Problem: find the share of S replaced by Se for which the band gap of Li2GeS3 (Cc) is 1.48 eV, within 0.02 eV. Method: calculations with PBEsol, carried out in CP2K. All crystal structures had first been relaxed with PBE, and the calculations start from these. Keep in mind that the crystal can be computed at 0, 33.3, 66.7, 83.3 and 100 % only.

The search begins with a run at 33.3 %, which gives 1.81 eV. This is too high, and a single run does not show which way to go, so a second run is made at 66.7 %. It gives 1.58 eV. The linear estimate from the last two runs is about 81 %. The closest setting we can use is 83.3 %, and there the result is 1.55 eV. The last step went the right way but not far enough, so the next run is at 100 %, further on. It gives 1.49 eV. This meets the target of 1.48 eV within the tolerance, and the search ends.